**The lattice parameter b of Hg5Te4S (Imm2) as a function of share of Hg replaced by Cd**

The search concerns Hg5Te4S (Imm2) and asks which share of Hg replaced by Cd brings its lattice parameter b to 22.634 Å, within 0.004 Å. The answer is obtained from PBEsol calculations in VASP 6.6.1. Calculations are available only at 0, 20, 60, 80 and 100 %.

Initially, a run is made at 60 %. It returns 22.609 Å. The value is too low, and one run alone does not indicate the direction of change. A second run at 20 % is therefore made, giving 22.635 Å. The result meets the target of 22.634 Å within the tolerance, so the search stops after two runs. Interpolated between the calculated points, exactly 22.634 Å would be attained at about 21.5 %.